### Finding the thickness of a film with (010) faces that gives MgGeN2 (Pna2_1) a chosen minimum direct gap

For MgGeN2 (Pna2_1), we want the thickness of a film with (010) faces that gives a minimum direct gap of 2.25 eV within 0.01 eV. Calculations with PBE in VASP 6.6.1 settle this. Structure relaxation had been done separately, with PBEsol. The set of possible settings is limited to 6.6, 10, 13.3 and 16.6 Å.

Starting at 10 Å, we get 2.18 eV. The result lies too low. A single run shows no direction, so we add one at 6.6 Å, giving 2.12 eV. The result moved further from the target. Going the other way, to 13.3 Å, gives 2.25 eV. The result lies within the tolerance, and the search is done after three runs.